At what pressure does the mean nearest-neighbour distance of AlBN2 (P3m1) reach 1.6495 Å within 0.0007 Å? Runs with PET-OMat-S in UPET settle this. Calculations are available only at 0, 2, 4 and 8 GPa, so the answer must be chosen from these settings.

A first calculation at 4 GPa yields 1.6416 Å. The value so far is too low. Since pressure usually brings the atoms closer together, the next run uses 2 GPa, which gives 1.6453 Å. A linear estimate from the last two results puts the target at about −0.3 GPa, so the run is made at 0 GPa, the closest setting available, and gives 1.6491 Å. The result is within the tolerance, which ends the search after three runs.

The table that follows gives each run in turn, from first to last.

\begin{tabular}{lr}
\hline
pressure (GPa) & mean nearest-neighbour distance (Å) \\
\hline
4 & 1.6416 \\
2 & 1.6453 \\
0 & 1.6491 \\
\hline
\end{tabular}